We search 11 crystals that contain scandium for an effective hole mass of 0.646 mₑ, within 0.050 mₑ, running r2SCAN in VASP for one candidate at a time. For each candidate, the band gap from earlier calculations is listed here.

| candidate | structure | band gap (eV) |
|---|---|---|
| Y2ScAlO6 | P-6m2 | 3.6 |
| Sc3Ga3In2N8 | Pm | 1.7 |
| Sc3Al3Ga2N8 | Cm | 1.9 |
| ScB3N4 | P-43m | 3.3 |
| Y2Sc3InN6 | C2/m | 1.0 |
| ScIn3Bi2N6 | C2 | 0.7 |
| Sc2AlInN4 | Cm | 1.7 |
| ScAu2BiO4 | P-3m1 | 1.5 |
| YSc2Al3N6 | P2/m | 1.2 |
| Sc3In4BN8 | P3m1 | 0.7 |
| Sc2AlIn2N5 | R-3m | 1.8 |

Earlier results for crystals that contain scandium point to a trend. A larger band gap mostly comes with a larger effective hole mass, so we pick candidates accordingly. The first candidate is Sc2AlInN4, with an effective hole mass of 0.571 mₑ. That's too low, so next is a crystal with a larger band gap: Sc2AlIn2N5, at 1.8 eV. It gives 0.648 mₑ. This is the crystal we were looking for, so the search ends here.